Goal: a transverse speed of sound of 2.91 km/s for NaH (rock salt), within 0.05 km/s, by varying the share of Na replaced by K. All runs use PBEsol in VASP. Runs are possible only at 0, 25, 50, 75 and 100 %.

Run 1 at 50 %: 3.08 km/s. The result lies above the target, and a single run gives no direction. The run at 25 % gives 3.38 km/s. The linear estimate from the last two runs is about 64 %. The next run uses the nearest available setting, 75 %, and gives 2.89 km/s. The tolerance is met, which completes the search after three runs.